Runs with PBE in the unnamed code search for the pressure that brings the density of LiTaO3 (R-3c) to 7.388 g/cm³, within 0.030 g/cm³. At 0, 4, 8, 12 and 16 GPa a run is possible, and at no other setting.

Run one: 0 GPa, giving 7.201 g/cm³.
The value so far is too low. Since pressure raises the density, the next setting is 4 GPa. It gives 7.383 g/cm³.
Here the search ends, since the result is within the tolerance.